Goal: an effective electron mass of 0.526 mₑ, within 0.030 mₑ, among 9 crystals that contain bromine. Candidates are calculated singly with r2SCAN+D3(BJ) in GPAW 26.7.0.

The band gap of every candidate is already known from earlier calculations. The table lists these values.

```json
[
  {"candidate": "NbSeSBr2 (C2/m)", "band gap (eV)": 1.21},
  {"candidate": "GeBr4 (P2_1/c)", "band gap (eV)": 3.37},
  {"candidate": "BiSBr (Pnma)", "band gap (eV)": 2.29},
  {"candidate": "NaBr (rock salt)", "band gap (eV)": 5.08},
  {"candidate": "WAsBr (P6_3mc)", "band gap (eV)": 0.78},
  {"candidate": "CsSnI2Br (P4/mmm)", "band gap (eV)": 0.36},
  {"candidate": "Mg2AsBr (R3m)", "band gap (eV)": 0.55},
  {"candidate": "Rb2SnI4BrCl (I4mm)", "band gap (eV)": 0.67},
  {"candidate": "ZnCdBr2Cl2 (Cm)", "band gap (eV)": 3.75}
]
```

The choice of candidate rests on a trend from earlier results for crystals that contain bromine. Those with a larger band gap mostly show a larger effective electron mass.

The first candidate is NbSeSBr2, with an effective electron mass of 1.345 mₑ.

Too high, so we move to a smaller band gap. For CsSnI2Br, with 0.36 eV, the result is 0.073 mₑ.

A straight line through the last two points reaches the target at a band gap near 0.66 eV. Closest among the rest is Rb2SnI4BrCl, with 0.67 eV, giving 0.278 mₑ.

The linear estimate from the last two results places the target near a band gap of 1.05 eV. The closest candidate left is WAsBr (0.78 eV), which yields 0.511 mₑ.

That meets the tolerance. The search ends here after four runs.